Here I look among 10 crystals that contain yttrium for one with a maximum zone-centre phonon frequency without LO shift of 579.01 cm⁻¹ within 20.00 cm⁻¹, calculating each candidate in turn with PBEsol in VASP. Known in advance is the mean atomic mass of each candidate, as follows.

| candidate | structure | mean atomic mass (u) |
|---|---|---|
| YZrHf2 | Pmm2 | 134.3 |
| YInH6O6 | P-6 | 21.8 |
| YAlRh3 | cubic perovskite | 84.9 |
| YScIn2N4 | R3m | 52.4 |
| YAlN2 | P-4m2 | 36.0 |
| LuYCuOs | F-43m | 129.4 |
| YGaN2 | I-42d | 46.7 |
| Y2Ga3N5 | Immm | 45.7 |
| NaYO2 | R-3m | 36.0 |
| YPd2Pb | Heusler | 127.2 |

I choose using a trend from earlier results for crystals that contain yttrium: where the mean atomic mass is higher, the maximum zone-centre phonon frequency without LO shift is mostly lower.

1. For YPd2Pb, my first candidate, I obtain 155.82 cm⁻¹.
2. Since that falls short, I pick YAlRh3, with the lower mean atomic mass of 84.9 u. Its result is 525.83 cm⁻¹.
3. Too low. I move to a lower mean atomic mass and choose YGaN2 (46.7 u), which gives 633.33 cm⁻¹.
4. Too high. I move to a higher mean atomic mass and choose YScIn2N4 (52.4 u), which gives 588.80 cm⁻¹.

This crystal meets the requirement, and the search ends.